Using the unnamed code with r2SCAN+SOC, we search for the pressure that brings the mean nearest-neighbour distance of Co2Sn3Pb (Fmm2) to 2.7220 Å within 0.0030 Å. Calculations are available only at 0, 2, 4, 6 and 8 GPa.

We start at 6 GPa and obtain 2.6816 Å. 2 GPa is chosen next because the value is too low and pressure usually brings the atoms closer together. This run gives 2.7071 Å.

Drawing a straight line through the last two results points to about -0.3 GPa. The run at 0 GPa, closest to this, gives 2.7216 Å. The search is complete after three runs, since this value matches the target within the tolerance.